This section finds the share of In replaced by Mg at which In2Pt (antifluorite) has a lattice parameter a of 6.360 Å, within 0.001 Å. The runs use PET-OMAD-S in UPET. Runs are available only at 0, 6.25, 12.5 and 25 %.

The first run, at 0 %, gives 6.374 Å. Too high a result at the end of the range leaves only one direction open. The first run gave such a result. The next run therefore uses 6.25 %. It yields 6.367 Å. A straight line through the last two runs reaches the target at about 12.5 %. The nearest setting available is 12.5 %. It gives 6.359 Å. This is within the tolerance. The search ends here.